For GaCuS2 (I-42d), we look for the strain along [110] under uniaxial stress giving a volume per atom of 19.05 Å³, accepting results within 0.01 Å³. The calculations use CHGNet 0.3.0 in the chgnet package. No intermediate settings are available, as runs are limited to -3, -2, -1 and 0 %.

The first run, at 0 %, gives 19.09 Å³. At this point the result is too high. It is known that stretching a crystal usually gives it more volume, so the search moves to −1 %, obtaining 19.05 Å³. At −1 % the result, 19.05 Å³, lies within tolerance of the target of 19.05 Å³, and the search ends after two runs.